We search 12 crystals that contain sulfur for one whose density equals 7.475 g/cm³ within 0.100 g/cm³. Each candidate requires a calculation with LDA, carried out in CP2K. The mean atomic mass is already known for each candidate and is listed below.

| candidate | structure | mean atomic mass (u) |
|---|---|---|
| Ti2S3O | Amm2 | 34.65 |
| NiS | NiAs type | 45.38 |
| ZnCdHgS3 | Imm2 | 79.09 |
| In4Se3S | Pm-3m | 91.03 |
| ZrTiS4 | P-3m1 | 44.56 |
| Ge6Te2Se3S | C2/m | 80.00 |
| Sn4Pb4TeSe3S4 | I4/mmm | 112.27 |
| SnPb3S4 | P4/mmm | 108.57 |
| Al4TeSe2S | R3m | 53.19 |
| CuInS2 | I-42d | 60.62 |
| Ca2Si2Te3S3 | C2/m | 61.53 |
| NaScS2 | R-3m | 33.02 |

Since earlier results for crystals that contain sulfur show that a higher mean atomic mass mostly comes with a higher density, the candidates are chosen with this in mind. The first candidate is CuInS2, and its density comes out as 4.961 g/cm³. Too low. We move to a higher mean atomic mass and take SnPb3S4, whose mean atomic mass is 108.57 u. The result is 7.488 g/cm³. This crystal is therefore the one that was sought, and the search ends here.